Picking from crystals of space group P4/mmm that contain oxygen by maximum zone-centre phonon frequency without LO shift

Candidates are 12 crystals of space group P4/mmm that contain oxygen. Want maximum zone-centre phonon frequency without LO shift at 756.86 cm⁻¹, within 10.00 cm⁻¹. SevenNet-l3i5 in SevenNet, one at a time.

Volume per atom of the candidates, from earlier calculations:

```
candidate,volume per atom (Å³)
Ba2RuPbO6,15.093
RbScRu2O6,12.034
InAgO,17.372
Ba3HfTi2O9,13.748
SrHfTi2O6,11.613
La2MgTiO6,12.233
ZrSn2PbO6,15.215
Sr3Ti2SnO9,12.804
Ba2NbBiO6,16.388
KLaRu2O6,12.660
Y2ScAlO6,11.665
Ca2TiVO6,11.581
```

Earlier results on crystals of space group P4/mmm that contain oxygen: as the volume per atom rises, the maximum zone-centre phonon frequency without LO shift mostly falls. A larger volume per atom usually means a lower maximum zone-centre phonon frequency without LO shift. This guides which candidate to try.

Run 1 is RbScRu2O6. Its maximum zone-centre phonon frequency without LO shift comes out at 838.70 cm⁻¹.

Too high. Next comes Sr3Ti2SnO9, whose volume per atom is larger at 12.804 Å³. Its result is 760.52 cm⁻¹.

This is the crystal we were looking for. The search ends.